### Which of the crystals that contain copper has the desired elastic constant C13

The aim of this search is to find which of 12 crystals that contain copper has an elastic constant C13 of 97 GPa, within 2 GPa. The elastic constant C13 is calculated with PET-OMAD-S in UPET for one candidate at a time. For each candidate, the formation energy is already known from earlier calculations. These values are listed below.

```
candidate,formation energy (eV/atom)
ScCu2 (I4/mmm),-0.25
Cu2HgSiSe4 (I-42m),-0.28
TaCu (R-3m),0.26
Na2CuPS4 (I-4),-0.70
Al2CuAgS4 (I-42m),-0.77
MgZnCu6 (P4/mmm),-0.06
Al4Cu11Ag (P-4m2),-0.17
AlCuS2 (I-42d),-0.84
Al2Cu4Pt (R3m),-0.06
InCuAgPd (P3m1),0.00
TiCu (P4/nmm),-0.16
Cu3Au3Sn5Bi (P3m1),-0.11
```

Earlier results for crystals that contain copper indicate that a higher formation energy mostly goes together with a higher elastic constant C13. The choice of candidates was based on this.

The search begins with Na2CuPS4, for which the calculation gives 32 GPa. Since the result lies below the target, the next candidate should have a higher formation energy. This is InCuAgPd, with 0.00 eV/atom, and its calculation gives 101 GPa. The value exceeds the target, and the search therefore moves to a lower formation energy. For MgZnCu6, with a formation energy of -0.06 eV/atom, the result is 104 GPa. The calculation for MgZnCu6 departs from the expected trend and moves away from the target. This indicates that other factors besides the formation energy play a part. The search continues with the remaining candidates. With the result too high, TiCu is chosen next for its lower formation energy of -0.16 eV/atom. It gives 98 GPa. This crystal therefore meets the target of 97 GPa, and no further candidates need to be examined.